Which of 11 crystals that contain sulfur has a density of 5.68 g/cm³, within 0.20 g/cm³? The density is calculated with PBEsol in SIESTA, one candidate at a time.

The mean atomic mass of every candidate is known beforehand:

| candidate | mean atomic mass (u) |
|---|---|
| CaAg2S2 (P-3m1) | 63.99 |
| Hg5Te3S2 (I4/mmm) | 144.99 |
| Pt4Se3S (Pm-3m) | 131.16 |
| Sn4PbS5 (I4/mmm) | 84.23 |
| Cd6SeS5 (P3m1) | 76.14 |
| Mn2SeS (P3m1) | 55.23 |
| Cd3Te2S (I4/mmm) | 104.08 |
| K2PtS2 (Immm) | 67.48 |
| ZnPbS2 (P3m1) | 84.17 |
| Mn2CrS3 (C2/m) | 43.01 |
| Cr2S3O3 (Cmmm) | 31.02 |

Earlier results for crystals that contain sulfur show that those with a higher mean atomic mass mostly have a higher density. This guides the choice of the next candidate.

1. Pt4Se3S is calculated first. The result is 12.51 g/cm³.
2. That is too high, so the next candidate has a lower mean atomic mass: Mn2CrS3, with 43.01 u. It gives 5.12 g/cm³.
3. By a linear estimate from the last two results, the target lies near a mean atomic mass of 49.69 u. The closest candidate left is Mn2SeS (55.23 u). It gives 3.98 g/cm³.
4. The result for Mn2SeS moved away from the target, against the rule of thumb. So the mean atomic mass is not all that counts. The search goes on. Since the value is too low, Cd6SeS5 is chosen next for its higher mean atomic mass, 76.14 u. It gives 4.96 g/cm³.
5. Joining the last two results by a straight line suggests a mean atomic mass of about 91.50 u. Sn4PbS5, at 84.23 u, is the nearest remaining candidate and gives 5.72 g/cm³.

This crystal meets the target, which ends the search after five runs.